Among 11 crystals of space group P4/mmm that contain tellurium, we look for one whose density is 5.1 g/cm³, to within 0.1 g/cm³. Each candidate is calculated in turn with PBE, using VASP.

What we know in advance is the mean atomic mass of each candidate, shown in the table below.

| candidate | mean atomic mass (u) |
|---|---|
| TiMoTe3 | 105 |
| K3TeH | 49 |
| Si3Sb2Te | 76 |
| Na3Te4 | 83 |
| Pt3Te | 178 |
| Ca2Te2H5 | 38 |
| Te | 128 |
| Mg3Cd2Te3 | 85 |
| Be3Te2S | 52 |
| SrB5Te | 38 |
| MgTe2 | 93 |

For crystals of space group P4/mmm that contain tellurium, previous results indicate that the mean atomic mass and the density tend to rise together, those with a higher mean atomic mass mostly having a higher density. We use this to pick candidates.

The first candidate is Ca2Te2H5, whose density comes out as 3.3 g/cm³. The result lies below the target. We therefore turn to a crystal with a higher mean atomic mass, namely Be3Te2S (52 u), and obtain 4.5 g/cm³. To bring the value up, we move to a higher mean atomic mass and take Si3Sb2Te, at 76 u. The calculation gives 2.8 g/cm³. Against expectation, Si3Sb2Te ends up further from the target. The mean atomic mass is a guide, not a law, and the search continues. To bring the value up, we move to a higher mean atomic mass and take TiMoTe3, at 105 u. The calculation gives 6.4 g/cm³. A linear estimate from the last two results places the target near a mean atomic mass of 95 u. The closest candidate left is MgTe2, with 93 u. It yields 5.0 g/cm³. The result meets the target of 5.1 g/cm³ within the tolerance, and this crystal is the one sought.